### Determination of the biaxial strain in the (010) plane at which Si9Ge7 (Pm) attains a specified in-plane stress

The aim is to find the biaxial strain in the (010) plane at which Si9Ge7 (Pm) has an in-plane stress of 4.090 GPa, to within 0.400 GPa. Calculations were performed with PBEsol using GPAW 26.7.0. Calculations are available only at the following settings: -2.4, -1.2, +1.2 and +2.4 %.

The first run, at +1.2 %, gives 2.214 GPa. As more stretching needs more tensile stress, and the value obtained so far was too low, the search continued with +2.4 %. The result was 4.239 GPa. This is within the tolerance, and the search ends here.